The task is to find the biaxial strain in the (001) plane that brings the density of Mo2SiGe3 (Pm) to 7.65 g/cm³, within 0.02 g/cm³, using PET-OMat-S in UPET. Before guessing, remember that the setting can only be 0, +1, +2 and +3 %, because those are the runs we are able to do.

First we try 0 %, which gives 7.75 g/cm³. So far the result is too high. We know that stretching a crystal usually lowers its density. That points us to +2 %, which comes out at 7.53 g/cm³.

A linear estimate from the last two runs points to about +0.9 %. Taking the nearest available setting, +1 %, we get 7.64 g/cm³. Here the result is inside the tolerance, and the search is done after three runs.